For GeO2 (I4_1/amd), the thickness of a film with (001) faces giving a mean nearest-neighbour distance of 1.9059 Å (within 0.0020 Å) is determined by a series of PBE+D3 runs in CP2K. No settings other than 4.6, 6.8, 9.1 and 11.4 Å were considered in the runs.

At 6.8 Å, the first run yields 1.9204 Å.

This is too high, and the direction of the required change is not known from one run, so a second run is made at 4.6 Å. It gives 1.9398 Å.

The direction was wrong, so the setting is changed to 11.4 Å, on the opposite side. At 11.4 Å, 1.9057 Å is obtained.

This is within the tolerance, and the search is ended.